Using the strain along [001] under uniaxial stress to bring the minimum direct gap of Li4SiGeO6 (Cm) to a wanted value

The task in this exercise is to find the strain along [001] under uniaxial stress that brings the minimum direct gap of Li4SiGeO6 (Cm) to 4.608 eV, to within 0.009 eV, using PBE+D3(BJ) as implemented in Quantum ESPRESSO. The crystal structures used here had previously been relaxed with PBEsol. Calculations are available only at the following settings: -2.4, -1.2, 0, +1.2 and +2.4 %.

The first run, at -2.4 %, gives 4.694 eV. Here the first result is too high, and it came from an extreme setting. That leaves settings on one side only. Taking -1.2 % next, we obtain 4.652 eV. From a linear estimate based on the last two results, the target lies near +0.1 %. At 0 %, the closest setting, the result is 4.606 eV. This is within the tolerance, so the search ends.